Target: a maximum zone-centre phonon frequency without LO shift of 201.93 cm⁻¹ (tolerance 30.00 cm⁻¹) among 15 crystals of four elements. I run PET-MAD-S 1.6 in UPET on one candidate after another.

Earlier calculations give the following mean nearest-neighbour distance for the candidates:

```
candidate    structure  mean nearest-neighbour distance (Å)
CsGeI2Cl        P4/mmm                                3.042
NaScW2O8           I-4                                1.879
Cs2AuSbI6       P4/mmm                                3.187
HfNbSiC            R3m                                2.346
AlGaBiN           Pmm2                                2.160
SrAlGeH           P3m1                                2.121
Zn2Cd3HgTe6       P3m1                                2.744
Na6LiCuS4         C2/m                                2.492
LiZnAlF6          P312                                1.855
KNaGeF6          F-43m                                1.970
Nb5Ge2SnC2         R3m                                2.293
ZrTi2Ta2N5         R3m                                2.164
HfSi2Ge2C         P3m1                                2.190
GaCu2BS4           I-4                                2.076
Zn2CdHgTe4          Cm                                2.699
```

I go by a trend from earlier results for crystals of four elements: the ones with a larger mean nearest-neighbour distance mostly have a lower maximum zone-centre phonon frequency without LO shift.

1. First candidate: CsGeI2Cl. Its maximum zone-centre phonon frequency without LO shift comes out as 83.36 cm⁻¹.
2. Too low. I switch to a smaller mean nearest-neighbour distance, choosing Zn2Cd3HgTe6 at 2.744 Å: 190.71 cm⁻¹.

This is the crystal I was looking for, and the search ends after two runs.